Finding the share of O replaced by Cl that gives SiGe2SnO8 (C2/m) a chosen distance to the site's neighbours

We want the share of O replaced by Cl at which SiGe2SnO8 (C2/m) has a distance to the site's neighbours of 2.301 Å, with a tolerance of 0.020 Å. Each run is a PET-OMat-S+D3(BJ) calculation in UPET. Only the following settings can be used in a run: 0, 4.17, 6.25 and 12.5 %.

The first setting tried is 6.25 %, which gives 2.346 Å. This is too high. One run does not show which direction to go, so a second run is made at 0 %. It gives 1.938 Å. The results at 0 % and 6.25 % enclose the target. A run at 4.17 %, between them, gives 2.295 Å. This is within the tolerance, so the search ends. If we interpolate between the runs, the setting for exactly 2.301 Å is about 4.41 %.